Which volume per atom gives the wanted pressure for Pb (fcc)

The pressure of Pb (fcc) should come to −4.6 GPa, within 0.2 GPa. I search over the volume per atom, with PBEsol+D3(BJ) in VASP 6.6.1. My choice is limited to 22.276, 29.11, 30.322, 30.929, 31.535 and 32.142 Å³.

I start at 32.142 Å³. It gives −5.1 GPa. Current result: too low. Because a smaller volume means a higher pressure, the next setting is 30.322 Å³. It gives −2.7 GPa. The last two points, joined by a straight line, put the target near 31.76 Å³. Closest available: 31.535 Å³. It gives −4.5 GPa. That is within the tolerance, so I stop here.